This search examines 10 crystals of space group P-4m2 for a maximum zone-centre phonon frequency without LO shift of 221 cm⁻¹, with a tolerance of 10 cm⁻¹. Each candidate is calculated individually with PET-OMat-S, using UPET.

The candidates and their mean nearest-neighbour distance, as known from earlier calculations, are given in the table below.

| candidate | mean nearest-neighbour distance (Å) |
|---|---|
| Sn2NCl | 2.4000 |
| FeNi3Pd3Pt | 2.5899 |
| Zn3Ni3AuPt | 2.6478 |
| Si11Sn | 2.3931 |
| ZnSnSb2 | 2.7269 |
| ZrTlCuN2 | 2.2916 |
| Zr2HfSiO8 | 1.9868 |
| LiAgSnSb2 | 2.8355 |
| Nb4Pt3P8 | 2.5265 |
| Y4MnFe3Si4 | 2.5469 |

In earlier results for crystals of space group P-4m2, the crystals with a larger mean nearest-neighbour distance mostly have a lower maximum zone-centre phonon frequency without LO shift. The search makes use of this.

1. The first candidate is Si11Sn, with a calculated maximum zone-centre phonon frequency without LO shift of 493 cm⁻¹.
2. Since the result is too high, the search moves to a larger mean nearest-neighbour distance. The candidate ZnSnSb2, whose mean nearest-neighbour distance is 2.7269 Å, gives 185 cm⁻¹.
3. A linear estimate from the last two results places the target near a mean nearest-neighbour distance of 2.6879 Å. The nearest remaining candidate is Zn3Ni3AuPt, with 2.6478 Å, which yields 219 cm⁻¹.

It is thus the crystal that was sought, and the search ends here.